### NaYBi (I4/mmm): density of states near the Fermi level against biaxial strain in the (001) plane

Question: at which biaxial strain in the (001) plane does the density of states near the Fermi level of NaYBi (I4/mmm) reach 0.473 states/eV per atom, within 0.006 states/eV per atom? We answer this with revPBE calculations in SIESTA. Only the settings -4.5, -3, -1.5 and 0 % are available for runs.

Starting point: -4.5 %. This gives 0.570 states/eV per atom.

The opening run used one end of the settings. Its value is above what we want. Only the settings on one side can help now. With -3 %, the result is 0.477 states/eV per atom. That is within the tolerance of the target. The search ends here.